Finding the share of Sr replaced by Ba at which SrCuO2 (Cmcm) reaches the wanted lattice parameter b

We want to know at which share of Sr replaced by Ba the lattice parameter b of SrCuO2 (Cmcm) comes to 4.072 Å, give or take 0.005 Å. The calculations were done with MACE-MPA-0 in MACE. Keep in mind that we can run it at 0, 25, 50, 75 and 100 %, and at no other setting.

The first run, at 25 %, gave 4.007 Å. This is below the target, but a single run doesn't show which way to move. A second run at 0 % gave 3.979 Å. Going by a straight line through the last two points, the target should be reached near 83 %. The nearest available setting, 75 %, gave 4.053 Å. A linear estimate from the last two runs gives about 94 %. The next run was therefore at 100 %, the nearest available setting, with a result of 4.074 Å. With 4.074 Å at 100 %, the target is met. In all, this took four runs.